Setting the biaxial strain in the (0001) plane to get the target mean nearest-neighbour distance for ZnCdTe2 (P3m1)

I wanted to find the biaxial strain in the (0001) plane at which ZnCdTe2 (P3m1) has a mean nearest-neighbour distance of 2.659 Å (tolerance 0.002 Å), so I ran LAMMPS with bond-order at several settings. I can't choose the setting freely. The runs can be done at -3, -1.5, 0, +1.5 and +3 % and at no other values.

Starting at 0 %, I got a value of 2.666 Å. The value so far was too high. Since stretching a crystal usually moves its atoms apart, I knew which side to go to, and the next run at −3 % gave 2.643 Å. A straight line through the last two runs reaches the target at about −0.9 %. The nearest setting I could use was −1.5 %, and it gave 2.654 Å. I could not find a setting within the tolerance. The target, 2.659 Å, lies between what I got for −1.5 % and for 0 %, which are next to each other in the list. −1.5 % is closer, with 2.654 Å, and linear interpolation suggests the target would be reached near −0.9 %.